The task is to find the shear strain between [1-100] and [0001] at which AlGa2N3 (P3m1) has a minimum direct gap of 2.16 eV, to within 0.01 eV. The answer is sought through WC calculations in SIESTA. Before these calculations, the structures were relaxed with PBE. Results can be obtained at 0, +2.25, +4.5 and +6.75 % and at no other setting.

At 0 %, the starting point, the result is 2.19 eV.

At the extreme setting used first, the value was too high. This leaves only the settings on one side to be tried. The run at +2.25 % gives 2.16 eV.

That result lies within the tolerance, and the search is complete.